The question here is at which biaxial strain in the (0001) plane the volume per atom of ZrHfC2 (R-3m) reaches 12.32 Å³, within 0.03 Å³. We answer it with SevenNet-0 calculations in SevenNet. Keep in mind that runs are possible only at -3.6, -2.4, -1.2 and 0 %, and at no other setting.

At −2.4 %, our first calculation comes out at 12.49 Å³. The value so far is too high. We know that stretching a crystal usually gives it more volume, so the next setting should be on the side this points to. That is −3.6 %, and it gives 12.31 Å³. This is close enough to 12.32 Å³, and we can stop after two runs. For the record, an interpolation between runs puts exactly 12.32 Å³ at roughly −3.53 %.